Biaxial strain in the (010) plane required for a given strain normal to the plane of Ti2Al3Cu (Cm)

The target is a strain normal to the plane of 0.75 % for Ti2Al3Cu (Cm), to within 0.20 %. The setting varied is biaxial strain in the (010) plane, and each run uses r2SCAN in GPAW 26.7.0. Of all possible settings, only -1.5, -0.75, +0.75 and +1.5 % are covered by calculations.

A first calculation at +1.5 % returns −1.57 %. At this point the value is too low. From physics, a crystal that is stretched in a plane usually gets thinner across it, so +0.75 % comes next, with a result of −0.75 %. A straight line through the last two runs reaches the target at about −0.62 %. The nearest available setting is −0.75 %, which gives 0.77 %. Here the result is close enough to 0.75 % to fall within the tolerance, which ends the search.